Here we have 12 films with (110) faces, and we look for one with an electron affinity of 0.92 eV, within 0.10 eV. The electron affinity is calculated for one candidate at a time with PBE+D4 in CP2K. Before we start, it helps to look at the band gap of each candidate. These values come from earlier calculations:

```json
[
  {"candidate": "In5As2P3(110)", "crystal structure": "–", "film": "10 Å, As at the surface", "band gap (eV)": 0.9},
  {"candidate": "CaSO4(110)", "crystal structure": "F-43m", "film": "6.0 Å", "band gap (eV)": 5.0},
  {"candidate": "KCl(110)", "crystal structure": "CsCl type", "film": "13.6 Å", "band gap (eV)": 4.3},
  {"candidate": "SrCaSbI(110)", "crystal structure": "P4/mmm", "film": "9.9 Å", "band gap (eV)": 0.5},
  {"candidate": "In5P3N2(110)", "crystal structure": "–", "film": "10 Å, N at the surface", "band gap (eV)": 0.2},
  {"candidate": "CdSe(110)", "crystal structure": "zinc blende", "film": "8.7 Å", "band gap (eV)": 1.4},
  {"candidate": "InP(110)", "crystal structure": "–", "film": "10 Å, P at the surface", "band gap (eV)": 1.1},
  {"candidate": "In5Sb2P3(110)", "crystal structure": "–", "film": "10 Å, Sb at the surface", "band gap (eV)": 0.2},
  {"candidate": "RbH(110)", "crystal structure": "rock salt", "film": "4.2 Å", "band gap (eV)": 2.3},
  {"candidate": "SrH2(110)", "crystal structure": "fluorite", "film": "10.4 Å", "band gap (eV)": 1.4},
  {"candidate": "GaP(110)", "crystal structure": "zinc blende", "film": "9.6 Å", "band gap (eV)": 1.0},
  {"candidate": "Cd3TeSe2(110)", "crystal structure": "–", "film": "13 Å, Te at the surface", "band gap (eV)": 0.9}
]
```

Earlier results for films with (110) faces show that those with a larger band gap mostly have a smaller electron affinity. We use this to guide our choice. The first candidate is SrCaSbI(110), which gives 3.06 eV. The value is above the target. We move to a larger band gap and pick RbH(110), with 2.3 eV, which gives 0.87 eV. We have found our crystal, so the search is finished.